### A target band gap among crystals of space group Cmcm

Which of 12 crystals of space group Cmcm has a band gap of 8.165 eV? A deviation of up to 0.300 eV is accepted. The band gap is computed with PBE0@PBE in GPAW 26.7.0, for one crystal after another. Before these calculations, the structures had been relaxed with PBEsol. The search uses the known mean atomic mass of each candidate, given below.

```
candidate,mean atomic mass (u)
SrBiIO2,91.10
CsAuSe,136.28
AgAuS,112.30
Ag2AuCl3,86.51
MgGeO3,28.99
RbClO4,30.82
Li4PbO4,33.22
KAgO2,44.74
LiClO4,17.73
Ag2S,82.60
SrHfO3,62.82
CsAuO,115.29
```

Among crystals of space group Cmcm, a higher mean atomic mass mostly goes with a smaller band gap. The search uses this to choose the next candidate.

The search starts with LiClO4. The result is 8.933 eV. This result is too high. The next candidate therefore has a higher mean atomic mass. It is RbClO4, with a mean atomic mass of 30.82 u. Its result is 8.300 eV. The calculation for RbClO4 yields 8.300 eV, which satisfies the target. No further candidates are needed. The search used two runs.